Out of 14 crystals that contain nitrogen, which one has a density of states near the Fermi level of 0.31 states/eV per atom (within 0.01 states/eV per atom)? To find out, we calculated the density of states near the Fermi level for the candidates one after the other, using BLYP in Quantum ESPRESSO. The structures we used were relaxed beforehand with a different method, r2SCAN.

To guide the search, the table shows the known mean atomic mass of each candidate.

| candidate | mean atomic mass (u) |
|---|---|
| Ti2N (rutile) | 36.6 |
| HfTaN (P31m) | 124.5 |
| TiW3N2 (Imm2) | 104.6 |
| Pb2BrN (R-3m) | 127.1 |
| In4Sb2PN (R3m) | 93.5 |
| Ta2W3C2N3 (Amm2) | 97.9 |
| Ti2NbN3 (Immm) | 38.4 |
| TaNb4N5 (C2/m) | 62.3 |
| ZrN (rock salt) | 52.6 |
| TaNbN (P31m) | 96.0 |
| Pb2IN (R-3m) | 138.8 |
| TiMo3N2 (Imm2) | 60.6 |
| Hf4NbN5 (I4/mmm) | 87.7 |
| Ga4Sb2PN (R3m) | 70.9 |

To pick candidates, we used a trend from earlier results for crystals that contain nitrogen. There, a higher mean atomic mass mostly comes with a lower density of states near the Fermi level.

1. We started with HfTaN, which gives 0.39 states/eV per atom.
2. This is too high, so next we tried a crystal with a higher mean atomic mass: Pb2IN, whose mean atomic mass is 138.8 u. It gives 0.11 states/eV per atom.
3. Drawing a straight line through the two latest results, we expect the target near a mean atomic mass of 128.6 u. The closest remaining candidate is Pb2BrN at 127.1 u, which gives 0.11 states/eV per atom.

So the search stops here. To reach the target of 0.31 states/eV per atom, the mean atomic mass would need to lie between 124.5 u and 127.1 u, judging from our results and the rule behind the search. None of the untried candidates has a mean atomic mass in that window. The nearest result came from HfTaN, at 0.39 states/eV per atom.